## Memo: which of the crystals of space group P2_1/c meets the wanted formation energy

I want to find which of the 11 crystals of space group P2_1/c reaches a formation energy of -1.6451 eV/atom, within 0.0600 eV/atom. To answer this I calculate one candidate at a time with rev-vdW-DF2 in VASP. From earlier calculations I already have the volume per atom of every candidate. They are listed here.

```json
[
  {"candidate": "GeSnS2", "volume per atom (Å³)": 22.802},
  {"candidate": "MoO3", "volume per atom (Å³)": 13.113},
  {"candidate": "PdPtS4", "volume per atom (Å³)": 19.569},
  {"candidate": "PdSeS", "volume per atom (Å³)": 20.443},
  {"candidate": "Sb2O3", "volume per atom (Å³)": 17.310},
  {"candidate": "As2S3", "volume per atom (Å³)": 22.672},
  {"candidate": "Sn5O6", "volume per atom (Å³)": 17.919},
  {"candidate": "GeSnSe2", "volume per atom (Å³)": 25.416},
  {"candidate": "Sn3O4", "volume per atom (Å³)": 16.791},
  {"candidate": "PdPtSe4", "volume per atom (Å³)": 22.267},
  {"candidate": "AuI3", "volume per atom (Å³)": 37.825}
]
```

I picked the candidate using earlier results for crystals of space group P2_1/c, where the formation energy is mostly higher when the volume per atom is larger. I began with PdSeS. Its formation energy comes out as -0.3025 eV/atom. That is too high, so the next candidate should have a smaller volume per atom. I chose MoO3, whose volume per atom is 13.113 Å³. It gives -2.1107 eV/atom. From the last two runs, a straight line reaches the target at a volume per atom of about 15.000 Å³. I took Sn3O4 (16.791 Å³), the nearest one left, and got -1.6147 eV/atom. The result meets the target value -1.6451 eV/atom, so this is the crystal I was looking for.